Finding a chosen substitution energy among gallium-doped crystals that contain silicon

Here we look for a crystal among 10 gallium-doped crystals that contain silicon with a substitution energy of 0.7 eV, within 0.1 eV, calculating the substitution energy with r2SCAN in VASP 6.6.1 candidate by candidate. For each candidate, the change in volume per atom is known from earlier calculations:

```
candidate   crystal structure                      defect  change in volume (%)
RuSi                CsCl type  Ga-doped, cell of 32 atoms                  0.35
SiGe              zinc blende  Ga-doped, cell of 32 atoms                  0.39
SiGe3Sn2                 P3m1  Ga-doped, cell of 24 atoms                 -2.18
ZnBeSi2As4                I-4  Ga-doped, cell of 32 atoms                  0.02
BaSi6N8O                 Imm2  Ga-doped, cell of 32 atoms                  2.14
SiGeO4                P-42_1m  Ga-doped, cell of 24 atoms                  1.11
Ge2SiN4                   R3m  Ga-doped, cell of 28 atoms                  2.26
HfSiC2                    R3m  Ga-doped, cell of 28 atoms                  1.21
Si                       Ia-3  Ga-doped, cell of 32 atoms                  0.08
Si3Ge3N8                   P3  Ga-doped, cell of 28 atoms                  0.95
```

Earlier results for gallium-doped crystals that contain silicon show that those with a larger change in volume per atom mostly have a higher substitution energy, which helps guide the choice. Starting with Ga-doped HfSiC2, the calculation gives 1.6 eV. That is above the target. Next comes Ga-doped SiGe, with a smaller change in volume per atom of 0.39 %, and it gives 0.1 eV. Drawing a straight line through the two latest results, the target should lie near a change in volume per atom of 0.72 %. The closest remaining candidate is Ga-doped Si3Ge3N8 (0.95 %), which yields 1.2 eV. After three runs, the search ends without a match. The results so far and the rule that guided the search point to a change in volume per atom between 0.39 % and 0.95 %, but none of the untried candidates falls in that range. The closest result was that of Ga-doped Si3Ge3N8, at 1.2 eV.